Our target is a minimum direct gap of 2.022 eV for AgGaS2 (I-42d), within 0.020 eV, and the setting to vary is the thickness of a film with (110) faces. Each run is an r2SCAN calculation in the unnamed plane-wave code. The calculations can only be run at a fixed set of settings, however: 6, 10, 14 and 18 Å.

Starting at 6 Å, we obtain 2.381 eV. The search began at an extreme setting, and the result came out too high. That leaves settings on one side only. Trying 10 Å next gives 2.147 eV. The change was in the right direction, though too small. Pushing on to 14 Å gives 2.020 eV. That lies within the tolerance, and no further runs are needed.